Finding the pressure at which Sr4ZrTi3O12 (Pmmm) reaches a target density

At which pressure does the density of Sr4ZrTi3O12 (Pmmm) come to 5.09 g/cm³, within 0.01 g/cm³? This was determined from rigid-ion Morse calculations in LAMMPS 22 Jul 2025. Only the settings 0, 2, 4 and 6 GPa are accessible in the present set of runs.

Our initial setting of 6 GPa gives 5.26 g/cm³.

At this stage the result was too high. It is known that pressure raises the density, so 2 GPa was chosen next, giving 5.15 g/cm³.

Linear estimation from the last two results places the target near -0.2 GPa, so we ran 0 GPa, which yields 5.09 g/cm³.

This lies within the tolerance, and the search for 5.09 g/cm³ ended after three runs.